# Targeting a specified linear thermal expansion coefficient at 300 K in ZrGeO4 (I4_1/a) through control of pressure

Calculations with PET-OMAD-S, performed in UPET, are used to determine the pressure at which the linear thermal expansion coefficient at 300 K of ZrGeO4 (I4_1/a) equals 4.1 ×10⁻⁶/K to within 0.1 ×10⁻⁶/K. Calculations are available only at the following settings: 0, 5, 10 and 15 GPa.

At 0 GPa, the initial calculation yields 4.9 ×10⁻⁶/K.
The initial calculation was made at an extreme setting and produced a value above the target. This leaves only settings on one side, and the search proceeds to 10 GPa, for which the result is 3.5 ×10⁻⁶/K.
A straight line through the last two results reaches the target at about 5.7 GPa. The nearest available setting, 5 GPa, gives 4.1 ×10⁻⁶/K.
This value satisfies the tolerance, and the search therefore ends.